Finding the biaxial strain in the (0001) plane that gives ZnCdO2 (P3m1) a target maximum zone-centre phonon frequency without LO shift

We ask at which biaxial strain in the (0001) plane the maximum zone-centre phonon frequency without LO shift of ZnCdO2 (P3m1) reaches 537.43 cm⁻¹, within 1.00 cm⁻¹. We answer this with PET-OMAD-S calculations in UPET 0.3.1. Calculations are available only at -2.25, -1.5, -0.75 and 0 %.

Our first run uses 0 % and returns 531.92 cm⁻¹.
At the edge of the available range, the first setting gives a value below the target. The search is thus restricted to one side. Setting -0.75 % is tried next and yields 537.62 cm⁻¹.
It matches 537.43 cm⁻¹ within the tolerance. The search ends after two runs.